# Selection by effective hole mass within crystals that contain boron

The task is to identify, among 8 crystals that contain boron, one with an effective hole mass of 0.25 mₑ within 0.03 mₑ. Calculations with PBEsol in VASP 6.6.1 are carried out for one candidate at a time. The table below records the band gap of the candidates, taken from earlier calculations.

| candidate | structure | band gap (eV) |
|---|---|---|
| Al2GaBN4 | I-4 | 2.990 |
| GaBP2 | R3m | 0.301 |
| AlGaB3N5 | R3m | 2.266 |
| Al2BSbAs2 | Imm2 | 0.728 |
| AlB5O | C2/m | 0.605 |
| Al4GaB3As8 | Cm | 0.442 |
| Al3BAs2P2 | P3m1 | 0.584 |
| LiPbBO4 | I-4 | 1.394 |

For crystals that contain boron, a larger band gap has mostly been accompanied by a larger effective hole mass in earlier results. This relation is used to direct the search. The first candidate is AlGaB3N5, whose effective hole mass comes out as 0.97 mₑ. Because the result is too high, a candidate with a smaller band gap followed, namely LiPbBO4 with 1.394 eV. The calculated value is 2.57 mₑ. Contrary to the guiding tendency, LiPbBO4 led away from the target, which suggests that factors other than band gap play a part. Further candidates are examined below. Because the result is too high, a candidate with a smaller band gap followed, namely GaBP2 with 0.301 eV. The calculated value is 0.26 mₑ. The result matches the target of 0.25 mₑ, so this is the crystal that was looked for.